The following runs, performed with r2SCAN+rVV10 in VASP, seek the pressure that brings the density of Mo (bcc) to 10.29 g/cm³, with a tolerance of 0.04 g/cm³. Calculations are available only at the following settings: 0, 5, 10 and 20 GPa.

At 10 GPa, the initial calculation yields 10.57 g/cm³. So far the result is too high. It is known that pressure raises the density. The search therefore moves to 5 GPa, which yields 10.40 g/cm³. A straight line through the last two runs reaches the target at about 1.8 GPa. The nearest available setting is 0 GPa, which gives 10.22 g/cm³. Although the target of 10.29 g/cm³ lies between the results for 0 GPa and 5 GPa, two adjacent settings, neither result is within the tolerance, and no further setting remains. Of the two, 0 GPa is closer, with 10.22 g/cm³. A linear estimate places the target at about 1.9 GPa.